Locating a target elastic constant C11 among crystals of space group Pm-3m

Here the task is to find, among 11 crystals of space group Pm-3m, a crystal with an elastic constant C11 of 69.52 GPa, within 10.00 GPa. The elastic constant C11 is calculated in MACE 0.3.16 with MACE-MPA-0, candidate by candidate.

Earlier calculations give the mean nearest-neighbour distance of each candidate, as listed below.

| candidate | mean nearest-neighbour distance (Å) |
|---|---|
| Sc3InO | 2.4244 |
| Eu3CoO4 | 2.4634 |
| Zr4CN3 | 2.3132 |
| Zn4Se3S | 2.6510 |
| Cd3PbTe4 | 3.1289 |
| YSc3N | 2.5057 |
| Mn3InC | 2.1589 |
| Ca3ZnO | 2.6256 |
| Ba3GeO4 | 2.7111 |
| AlFe3C | 2.0280 |
| Ge | 2.7112 |

The choice of candidates rests on earlier results for crystals of space group Pm-3m: in these, a larger mean nearest-neighbour distance usually comes with a lower elastic constant C11. The calculation for the first candidate, AlFe3C, yields 400.70 GPa. The value exceeds the target, so the search moves to a larger mean nearest-neighbour distance, taking Ge (2.7112 Å). Its result is 150.30 GPa. This is too high, so a crystal with a larger mean nearest-neighbour distance comes next: Cd3PbTe4, with a mean nearest-neighbour distance of 3.1289 Å. It gives 74.22 GPa. The value of 74.22 GPa for Cd3PbTe4 meets the target, and the search ends after three runs.